## Biaxial strain in the (0001) plane as a control on the Fermi velocity of TbTe (WC type)

This search looks for the biaxial strain in the (0001) plane that brings the Fermi velocity of TbTe (WC type) to 0.717 ×10⁵ m/s within 0.001 ×10⁵ m/s. All runs use PBE in VASP 6.6.1. Only the settings -3, -2, -1 and 0 % were available for the runs.

Starting at −1 %, the calculation gives 0.715 ×10⁵ m/s. Since the value is below the target and a single run gives no direction, a second run follows at −2 %, giving 0.713 ×10⁵ m/s. Drawing a straight line through the last two results puts the target at about 0.0 %. Of the available settings, 0 % is nearest, and it gives 0.717 ×10⁵ m/s. That result lies close enough to 0.717 ×10⁵ m/s, so no further run is needed.

For reference, each run described above appears in the following table, in order of execution.

```
strain (%)	mean Fermi velocity (×10⁵ m/s)
-1	0.715
-2	0.713
0	0.717
```